Which of 15 crystals with the spinel structure that contain sulfur has a density of 5.2 g/cm³, within 0.1 g/cm³? Calculations in UPET with PET-OMAD-S answer this, one candidate after another.

The table below lists the mean atomic mass of each candidate. These values are already known.

| candidate | mean atomic mass (u) |
|---|---|
| Sc2ZnS4 | 40.5 |
| CoNi2S4 | 43.5 |
| MgSc2S4 | 34.6 |
| ZnIn2S4 | 60.5 |
| Lu2MgS4 | 71.8 |
| Lu2ZnS4 | 77.7 |
| Al2HgS4 | 54.7 |
| ZnAl2S4 | 35.4 |
| Lu2CdS4 | 84.4 |
| CaCo2S4 | 40.9 |
| MgAl2S4 | 29.5 |
| CuIr2S4 | 82.3 |
| Y2CdS4 | 59.8 |
| Al2CdS4 | 42.1 |
| ZnCo2S4 | 44.5 |

We use a rule from earlier results for crystals with the spinel structure that contain sulfur. In these crystals, the density mostly rises with the mean atomic mass. So a higher mean atomic mass points to a higher density.

CaCo2S4 is the first candidate. It gives a density of 3.8 g/cm³.

The value lies below the target. So the next candidate should have a higher mean atomic mass. We take ZnIn2S4, whose mean atomic mass is 60.5 u. The result is 4.7 g/cm³.

A straight line through the last two results puts the target at a mean atomic mass of about 71.4 u. Among the remaining candidates, Lu2MgS4 comes nearest, at 71.8 u. It gives 5.2 g/cm³.

This is within the tolerance of the target. This crystal is the one we were looking for.